The aim is to find the pressure at which Sr3SbAs (Pm-3m) has a minimum direct gap of 0.24 eV, to within 0.01 eV. Calculations use PBEsol in GPAW. Only the settings 0, 0.5, 1, 1.5 and 2 GPa can be used.

First run: 1 GPa, giving 0.21 eV. This lies below the target. A second setting, 0.5 GPa, is tried to find the direction. The result is 0.18 eV. A straight line through the last two runs reaches the target at about 1.50 GPa. The nearest available setting is 1.5 GPa. It gives 0.24 eV. This is within the tolerance, so the search ends.